# Finding the biaxial strain in the (111) plane that gives InSb (zinc blende) the wanted mean nearest-neighbour distance

At which biaxial strain in the (111) plane does InSb (zinc blende) have a mean nearest-neighbour distance of 2.820 Å? We accept a deviation of 0.001 Å. The calculations use PBEsol in Quantum ESPRESSO. Pick the setting from this list: -2, -1, 0, +1 and +2 %. Other values cannot be run.

The search starts at +1 %, with a result of 2.823 Å. So far the result is too high. We use a known fact here: stretching a crystal usually moves its atoms apart. This points to 0 %, which gives 2.820 Å. This lies within the tolerance. The search took two runs.